**Screening crystals of space group I-4m2 that contain boron by longitudinal speed of sound**

Among 11 crystals of space group I-4m2 that contain boron, I looked for one with a longitudinal speed of sound of 7.721 km/s, within 0.200 km/s, calculating the longitudinal speed of sound with PET-OMat-S in UPET for one candidate at a time. Below is the mean atomic mass of every candidate, which did not need to be calculated:

| candidate | mean atomic mass (u) |
|---|---|
| GaB2PN2 | 25.06 |
| FeCoB2 | 34.10 |
| In2BP3 | 55.56 |
| B8BiSb3As4 | 60.03 |
| B3PN2 | 15.24 |
| CoNiB2 | 34.81 |
| Al2BAsP2 | 33.61 |
| B8Bi3SbAs4 | 70.93 |
| GdCoAgB2 | 69.13 |
| CoPtB2 | 68.91 |
| Al2InB5N8 | 20.93 |

The search was guided by a trend seen in earlier results for crystals of space group I-4m2 that contain boron, namely that a higher mean atomic mass mostly comes with a lower longitudinal speed of sound.

1. The search began with B3PN2, which gave 12.691 km/s.
2. To bring the value down, the next crystal needed a higher mean atomic mass. I took B8BiSb3As4, with 60.03 u, and the result was 6.056 km/s.
3. This value is too low. A lower mean atomic mass was called for, so I chose In2BP3, at 55.56 u, which gave 5.395 km/s.
4. This went against the rule of thumb: with In2BP3, the value moved further from the target. Evidently the mean atomic mass is not the only factor, and I continued. As the value was too low, I moved to CoNiB2, whose mean atomic mass of 34.81 u is lower. It gave 7.694 km/s.

At 7.694 km/s, CoNiB2 meets the target of 7.721 km/s, and no further runs were needed after four runs.